Strain along [100] under uniaxial stress as a means to set the transverse strain of SiGeO4 (Cmmm)

This section finds the strain along [100] under uniaxial stress at which SiGeO4 (Cmmm) has a transverse strain of -0.573 %, within 0.060 %. The runs use rigid-ion Morse in LAMMPS. The available runs are limited to -2.4, -1.2, +1.2 and +2.4 %.

A first run is made at -2.4 %. The result is 0.667 %. So far the value is too high. It is known that a crystal that is stretched in one direction usually shrinks across it. The search therefore moves to -1.2 %, which gives 0.322 %. A linear estimate from the last two runs puts the target near +1.9 %. The closest available setting is +2.4 %, which gives -0.577 %. With this, the target is reached. Three runs were needed in total.